Choosing pressure to set the electronic permittivity of MgZn2O3 (R3)

At which pressure does the electronic permittivity of MgZn2O3 (R3) reach 4.013, within 0.009? I answer this with PBEsol calculations in VASP. Available settings: 0, 5, 10 and 15 GPa. Calculations at other settings are not possible.

Run one, at 0 GPa: 4.140. My first run used the setting at one end of the range, and its result came out too high. That leaves only settings on one side, so I ran 10 GPa next, which gives 4.013. That is within the tolerance, so the search ends here.